Task: find the pressure at which Al2SbP (P-4m2) has a density of 3.61 g/cm³, within 0.01 g/cm³. The runs use SCAN in GPAW. The available settings are 0, 1, 2 and 4 GPa, and no others.

The first run is at 0 GPa. It gives 3.51 g/cm³. The value so far is too low. We know that pressure raises the density. So the next setting is 2 GPa. It gives 3.60 g/cm³. This is within the tolerance. The search ends.